Task: pick out, from 13 crystals that contain germanium, one with a band gap of 3.4 eV (within 0.2 eV). The band gap comes from RPBE runs in Quantum ESPRESSO 7.5, one crystal per run. Structural relaxation was done first, with PBEsol, not with the method used for the values here. We start from the mean atomic mass, which is known for all candidates:

```
candidate          mean atomic mass (u)
Si3Ge3N8 (Pm)                        30
Ge5Sn2Pb3 (I-4m2)                   122
W2MoSi5Ge (I4mm)                     75
NbW2Si5Ge (I4mm)                     75
ZrCo2NiGe4 (Pm)                      70
Si2GeN4 (P2_1/m)                     26
Ge2SiN4 (spinel)                     33
GeSnS2 (Cmc2_1)                      64
Ni2SiGe (P2_1)                       55
Si3Ge3N8 (P-6)                       30
SiGe (Imm2)                          50
HfSiGeSnO8 (I-4)                     44
Si2GeO6 (C2)                         25
```

Earlier results for crystals that contain germanium show a pattern. Those with a higher mean atomic mass mostly have a smaller band gap. This guides our choice. First up is Ge2SiN4, with a result of 1.9 eV. This is below the target. Next comes Si2GeO6, whose mean atomic mass is lower: 25 u. It gives 5.0 eV. The result is above the target. We move to Si3Ge3N8 (P-6), with a higher mean atomic mass of 30 u. Its result is 3.4 eV. Si3Ge3N8 (P-6) gives 3.4 eV, which meets the target of 3.4 eV. That took three runs.